The question here is the biaxial strain in the (10-10) plane at which the strain normal to the plane of LuCuSn (P6_3mc) comes to −1.16 %, within 0.10 %. It is answered by calculations with PET-OMAD-S in UPET 0.3.1. Calculations can be done at -1.6, -0.8, +0.8 and +1.6 % and at no other setting.

A first calculation at +0.8 % yields −0.58 %. It is known that a crystal that is stretched in a plane usually gets thinner across it. With the current value too high, the search continues at +1.6 %, which yields −1.12 %. With this value the target of −1.16 % is met, and no further run is needed.